**Adjustment of biaxial strain in the (0001) plane to reach a target minimum direct gap in YSc2In2N5 (R-3m)**

For YSc2In2N5 (R-3m), the biaxial strain in the (0001) plane is sought at which the minimum direct gap equals 1.31 eV within a tolerance of 0.01 eV. The minimum direct gap is calculated with PBE using CP2K. The underlying structures are those obtained from an earlier relaxation with PBEsol. Calculations are available only at -0.8, 0, +0.8 and +1.6 %.

At 0 %, the starting point, the calculation gives 1.17 eV.

The value is too low, and one run alone does not indicate the direction of change. A second run at +1.6 % is therefore made, giving 1.31 eV. This is within the tolerance of the target, and the search ends here.